This search targets a band gap of 4.21 eV (within 0.01 eV) for Li2TaNbO6 (C2) by varying the strain along [001] under uniaxial stress. All runs use rSCAN in VASP 6.6.1. Before these calculations, I relaxed the crystal structures with a different method, PBEsol. I could only run calculations at 0, +1, +2 and +3 %, so the answer is restricted to these settings.

At 0 %, the first calculation yields 4.16 eV. I began at an extreme of the setting range and obtained a value below the target. That left settings on one side only, and I continued with +1 %, which yielded 4.21 eV. This matches the target of 4.21 eV within the tolerance, so I stopped the search after two runs.